Our task is to find the share of Se replaced by S for which the bulk modulus of CdSe (zinc blende) comes to 53.93 GPa, allowing a deviation of 0.40 GPa. The calculations are done with PBEsol in GPAW. Runs were not possible at arbitrary settings. We could use 0, 25, 50, 75 and 100 % and no others.

The first run, at 25 %, gives 55.27 GPa.

The value is too high so far. Since one result says nothing about the direction, we try a second setting, 0 %, and obtain 53.09 GPa.

The search ends without a setting that meets the target. The target of 53.93 GPa lies between the results for 0 % and 25 %, which are neighbouring settings, but neither result is within the tolerance. The closer of the two is 0 %, with 53.09 GPa. A straight line between the two results reaches the target at about 10 %.